### On the biaxial strain in the (111) plane required for a given mean nearest-neighbour distance in SrTiO3 (cubic perovskite)

Using the unnamed code and r2SCAN, a series of runs was performed on SrTiO3 (cubic perovskite) to locate the biaxial strain in the (111) plane at which its mean nearest-neighbour distance equals 2.080 Å within 0.003 Å. Results can be obtained at -4.5, -3, -1.5 and 0 %, but not at intermediate or further settings.

Starting at 0 %, the calculation returns 2.115 Å.

So far the value is too high. It is known that stretching a crystal usually moves its atoms apart. The search therefore continues with −3 %, and the result is 2.078 Å.

As this lies within the tolerance around the target value, 2.080 Å, the search stops here after two runs.

If the results are interpolated, the exact value of 2.080 Å is expected at about −2.84 %.